Locating the biaxial strain in the (001) plane at which MnFe2Ni7Pd2 (Pmm2) attains a given maximum atomic spin moment

We sought the biaxial strain in the (001) plane at which the maximum atomic spin moment of MnFe2Ni7Pd2 (Pmm2) reaches 3.262 μB to within 0.007 μB, using PBEsol calculations in VASP. Runs are available at -3, -1.5, 0, +1.5 and +3 % and at no other settings.

The search started at -1.5 %, where the value obtained was 3.301 μB. As this exceeds the target and the direction of change was not yet known, we performed a further calculation at -3 %, which yielded 3.262 μB. With 3.262 μB at -3 %, the target was met. In total, two runs were required.